Search for a specified mean nearest-neighbour distance in crystals that contain tin

This section identifies which of 10 crystals that contain tin reaches a mean nearest-neighbour distance of 2.2479 Å to within 0.0400 Å. Each candidate is calculated in turn with MACE-MPA-0 in MACE. The candidates and their known mean atomic mass are as follows.

| candidate | mean atomic mass (u) |
|---|---|
| Si3Sn3N8 (Pm) | 39 |
| Si9Sn (Cm) | 37 |
| MgSnB2O6 (R-3) | 26 |
| GeSn6C (Pm) | 100 |
| Zr2SnC (P6_3/mmc) | 78 |
| Ge3Sn7Pb2 (P3m1) | 122 |
| SrSnS3 (P6_3/mmc) | 61 |
| Nb6SnPb (Pm-3) | 110 |
| ZrSnPb2O6 (Fm-3m) | 72 |
| GeSnC2 (R3m) | 54 |

Among crystals that contain tin, a higher mean atomic mass mostly goes with a larger mean nearest-neighbour distance, according to earlier results. The search uses this trend.

For MgSnB2O6, the first candidate, the mean nearest-neighbour distance comes out as 1.5309 Å.

The value is too low. We therefore turn to ZrSnPb2O6, whose mean atomic mass is higher at 72 u, and obtain 2.2447 Å.

This crystal is therefore the one sought, found after two runs.